## The strain along [1-100] under uniaxial stress at which Ga4TeSe3 (P6_3mc) reaches a given minimum direct gap

Using rev-vdW-DF2 in VASP 6.6.1, we look for the strain along [1-100] under uniaxial stress that gives Ga4TeSe3 (P6_3mc) a minimum direct gap of 0.26 eV, within 0.01 eV. Calculations are available only at the following settings: 0, +0.5, +1 and +1.5 %.

At 0 %, the starting point, the result is 0.36 eV.

The first run used a setting at one end of the available range, and its value came out too high. Only the settings on one side of it therefore remain, and the next is +1 %, which gives 0.29 eV.

A linear estimate from the last two runs places the target near +1.43 %. We take the nearest available setting, +1.5 %, and obtain 0.26 eV.

That is within the tolerance, and the search stops here.

It is useful to see the whole sequence at once, and the table below gives each run in the order in which it was made.

| strain (%) | minimum direct gap (eV) |
|---|---|
| 0 | 0.36 |
| 1 | 0.29 |
| 1.5 | 0.26 |